# Finding the biaxial strain in the (001) plane that gives ZnGa2Se4 (I-4) a target volume per atom

The question here is at which biaxial strain in the (001) plane the volume per atom of ZnGa2Se4 (I-4) reaches 23.617 Å³, within 0.050 Å³, and we answer it with r2SCAN calculations in GPAW. Runs are only possible at the following settings: -2, -1, 0, +1 and +2 %.

At 0 %, the first calculation yields 24.148 Å³. Our current value is too high. Physics points the way here: stretching a crystal usually gives it more volume. Following that, we moved to -2 % and obtained 23.635 Å³. The result is within the tolerance, which completes the search after two runs.